The question here is which strain along [0001] under uniaxial stress gives LiAlO2 (R-3m) a minimum optical phonon frequency of 226.0 cm⁻¹, within 0.8 cm⁻¹. We calculate the minimum optical phonon frequency with PET-OMat-S, using UPET. Our runs are limited to the settings -0.5, 0, +0.5 and +1 %.

We begin with a run at +0.5 %, which gives 220.4 cm⁻¹. This is too low, and one run does not show which way to move, so we make a second run at −0.5 %. It gives 231.6 cm⁻¹. A straight line through the last two runs reaches the target at about 0.00 %. The nearest available setting is 0 %, which gives 225.7 cm⁻¹. This lies within the tolerance of the target, so the search ends after three runs.